Selecting from crystals of space group R-3 by minimum direct gap

Calculations with SCAN in VASP 6.6.1, done for one candidate at a time, are used to find which of 9 crystals of space group R-3 has a minimum direct gap of 3.930 eV, within 0.100 eV. All calculations use structures relaxed beforehand with r2SCAN. The mean atomic mass, already known, is listed for each candidate below.

| candidate | mean atomic mass (u) |
|---|---|
| CdSnO3 | 55.8 |
| LaScB2Te6 | 97.1 |
| AgNbO3 | 49.8 |
| LaScB2O6 | 30.1 |
| LaScB2S6 | 39.8 |
| LaScB2Se6 | 67.9 |
| Al6MoO12 | 23.7 |
| ScInO3 | 41.6 |
| Na3YCl6 | 37.1 |

In earlier results for crystals of space group R-3, those with a higher mean atomic mass were mostly the ones with a smaller minimum direct gap. This is used to pick the next candidate.

1. A first calculation, for LaScB2Te6, yields a minimum direct gap of 1.393 eV.
2. For LaScB2Se6, chosen for its lower mean atomic mass of 67.9 u after a result that was too low, the calculation gives 2.105 eV.
3. The next candidate, ScInO3, has a lower mean atomic mass (41.6 u), as the last result was too low. It gives 3.976 eV.

That is close enough to 3.930 eV, so the search stops after three runs.